For ZrSi4GeN8 (Pm), the question was which biaxial strain in the (001) plane would bring the density to 3.892 g/cm³, within 0.009 g/cm³. Runs with PBE in VASP were made to settle it. The available settings were -3.6, -2.4, -1.2 and 0 %, and no calculations were made between or beyond them.

A first run was made at 0 %. It gave 3.831 g/cm³. Given a value that was too low, and given that stretching a crystal usually lowers its density, the search moved to −1.2 %. The calculation returned 3.890 g/cm³. This fell within the tolerance, so the search was complete after two runs.